### Looking through crystals that contain strontium for a given elastic constant C33

Among 12 crystals that contain strontium, I searched for one with an elastic constant C33 of 199.43 GPa, to within 7.00 GPa, calculating candidates one by one with MACE-MPA-0 in MACE 0.3.16. Earlier calculations give the following formation energy for the candidates:

```
candidate           formation energy (eV/atom)
Sr2SnPbO6 (P4/mmm)                     -2.0430
BaSrZn2Ge2 (P-6m2)                     -0.5060
Sr2TiO4 (I4/mmm)                       -3.1906
Sr2AlO4 (I4/mmm)                       -2.8114
SrNbSeO2 (P4/mmm)                      -2.1571
SrMgCuBi2 (P3m1)                       -0.3264
K5Sr2Bi3 (I4/mmm)                      -0.5270
SrCd2SbP (P3m1)                        -0.5256
SrMgCuAs2 (P3m1)                       -0.6595
SrNb3S6 (R3m)                          -0.9618
SrMnPb2 (I4/mmm)                       -0.0231
SrCu3AuSb2 (R3m)                       -0.2501
```

Earlier results for crystals that contain strontium show that those with a higher formation energy mostly have a lower elastic constant C33. I use this to guide the choice. For Sr2AlO4, the first candidate, I get 160.49 GPa. To bring the value up I go to a lower formation energy: Sr2TiO4 at -3.1906 eV/atom gives 203.33 GPa. This crystal meets the target within the tolerance, and I stopped after two runs.